This part records a search among 10 crystals that contain mercury for a transverse speed of sound of 1.44 km/s, within 0.02 km/s. Each candidate was calculated on its own with MACE-MPA-0 in MACE 0.3.16. The table below gives the known mean atomic mass of every candidate.

```
candidate                   mean atomic mass (u)
CdHgS2 (P4/mmm)                               94
MgHgS2 (R3m)                                  72
Zn2CdHg3Te6 (Cm)                             134
HfHgCO (P3m1)                                102
Mg3HgSeS3 (P3m1)                              56
Zn3HgTe2Se2 (Pm)                             101
ZnCd2HgTe4 (Pm)                              125
Hf4Hg3SnO12 (Im-3)                            81
Hg4Pd5 (I4/mmm)                              148
CsHgCl3 (cubic perovskite)                    88
```

In my earlier results for crystals that contain mercury, those with a higher mean atomic mass mostly have a lower transverse speed of sound. I used this to guide the choice, but only within crystals that contain mercury.

The first candidate was Mg3HgSeS3. Its transverse speed of sound came out as 2.13 km/s. To bring the value down, I turned to a crystal with a higher mean atomic mass. That was ZnCd2HgTe4, at 125 u, which gave 1.53 km/s. The last two results place the target at a mean atomic mass of about 135 u on a straight line. Nearest among the remaining crystals is Zn2CdHg3Te6 (134 u), which gave 1.52 km/s. Since the result was too high, the next candidate needed a higher mean atomic mass. I chose Hg4Pd5, with 148 u, and got 1.43 km/s. This crystal is the one I was looking for, so the search ends here.